The aim is to find the strain along [010] under uniaxial stress at which the volume per atom of Li5PS4Cl2 (Amm2) comes to 17.943 Å³, within 0.020 Å³. Calculations with PET-OMAD-S in UPET 0.3.1 are used for this. Calculations are possible at -4.5, -3, -1.5 and 0 % and at no other settings.

Starting at −4.5 %, the result is 17.738 Å³.

The value obtained is too low. Physically, stretching a crystal usually gives it more volume. The search accordingly proceeds to −1.5 %, with a result of 17.949 Å³.

This is within the tolerance, and the search ends here.

Interpolating between the runs gives about −1.59 % for a value of exactly 17.943 Å³.